Our candidates are 12 crystals that contain arsenic. The goal is a mean nearest-neighbour distance of 2.40 Å, within 0.03 Å. Each calculation uses PET-OMat-S in UPET and covers one crystal. We do not need to calculate the mean atomic mass. It is known for all candidates:

| candidate | mean atomic mass (u) |
|---|---|
| GaIn7Sb7As (Cm) | 113 |
| AlBAsN (P3m1) | 32 |
| CoAsS (Pmn2_1) | 55 |
| Al4SbAs3 (Cm) | 57 |
| Al3As2P (C222) | 44 |
| Ga4As3P (Pmm2) | 67 |
| Al4In4Sb5As3 (Pmm2) | 88 |
| KMoAsCl2 (P-6m2) | 56 |
| KAs2HO6 (P2_1/c) | 29 |
| Al2B4Sb2As3P (Cm) | 50 |
| Al6AsP5 (P3m1) | 33 |
| Ta2AsP (Pc) | 117 |

We can lean on earlier results for crystals that contain arsenic. In those, crystals with a higher mean atomic mass mostly had a larger mean nearest-neighbour distance. The choice follows this trend.

First up is GaIn7Sb7As, with a mean nearest-neighbour distance of 2.78 Å.

Too high. The next candidate should have a lower mean atomic mass. We choose Al4In4Sb5As3, whose mean atomic mass is 88 u, and get 2.66 Å.

A linear estimate through the last two points gives a mean atomic mass of about 34 u. Among the remaining crystals, Al6AsP5 is nearest (33 u). We get 2.39 Å.

It meets the target within the tolerance. We have found our crystal.